# Selecting among crystals of space group R3m that contain sulfur by minimum direct gap

Among 13 crystals of space group R3m that contain sulfur, we want the one whose minimum direct gap lies within 0.06 eV of 0.57 eV. We calculate the minimum direct gap for one candidate at a time with PBE, using VASP. From earlier calculations, the formation energy of each candidate is already known:

```json
[
  {"candidate": "PbSnS3", "formation energy (eV/atom)": -0.34},
  {"candidate": "Mg2Zn5CdS8", "formation energy (eV/atom)": -0.92},
  {"candidate": "KNbS3", "formation energy (eV/atom)": -0.98},
  {"candidate": "NaBS2", "formation energy (eV/atom)": -0.30},
  {"candidate": "Zn5TeSeS3", "formation energy (eV/atom)": -0.67},
  {"candidate": "Zn5Cd2Te6S", "formation energy (eV/atom)": -0.45},
  {"candidate": "Pb4TeSeS2", "formation energy (eV/atom)": -0.50},
  {"candidate": "Zn2Pb3Se2S3", "formation energy (eV/atom)": -0.46},
  {"candidate": "ZnBe3Te2S2", "formation energy (eV/atom)": -0.57},
  {"candidate": "RbK3SeS4", "formation energy (eV/atom)": -0.68},
  {"candidate": "Mg4TeSeS2", "formation energy (eV/atom)": -1.20},
  {"candidate": "GaCuS2", "formation energy (eV/atom)": -0.40},
  {"candidate": "Mg3Zn4Se5S2", "formation energy (eV/atom)": -0.96}
]
```

In earlier results for crystals of space group R3m that contain sulfur, candidates with a higher formation energy mostly showed a smaller minimum direct gap. That trend guides the selection here.

1. The first candidate is Zn2Pb3Se2S3, and its minimum direct gap comes out at 0.40 eV.
2. Too low. We move to a crystal with a lower formation energy, namely ZnBe3Te2S2 (−0.57 eV/atom), which gives 1.65 eV.
3. That is above the target, so the next candidate should have a higher formation energy: Pb4TeSeS2, whose formation energy is −0.50 eV/atom. It gives 0.58 eV.

This crystal meets the target of 0.57 eV within the tolerance, so it is the one we were looking for, found after three runs.